Among 9 crystals that contain sulfur, one with an effective hole mass of 0.596 mₑ, within 0.020 mₑ, is sought. Calculations use PBE in CP2K, for one candidate at a time. A separate relaxation with PBE+D3(BJ) gave the crystal structures used here. The table below gives the band gap of every candidate. These values come from earlier calculations.

| candidate | band gap (eV) |
|---|---|
| Ta2BiPS4O4 (Cm) | 2.146 |
| ZrHf3S8 (P2/m) | 0.808 |
| Hf5SeS9 (P3m1) | 0.430 |
| ZrHf2S6 (R-3) | 0.819 |
| Hf4SeS7 (Pm) | 0.808 |
| W2SeS3 (Cm) | 0.885 |
| HfSnS4 (P3m1) | 1.048 |
| W2MoTeS5 (Cm) | 0.843 |
| Sn4Se3S5 (Pm) | 0.735 |

Earlier results for crystals that contain sulfur show that those with a larger band gap mostly have a larger effective hole mass. This guides the choice of candidate.

First comes ZrHf2S6. Its result is 0.664 mₑ. This is too high. So a crystal with a smaller band gap is next: Sn4Se3S5, with a band gap of 0.735 eV. It gives 0.598 mₑ. This is the crystal that was sought.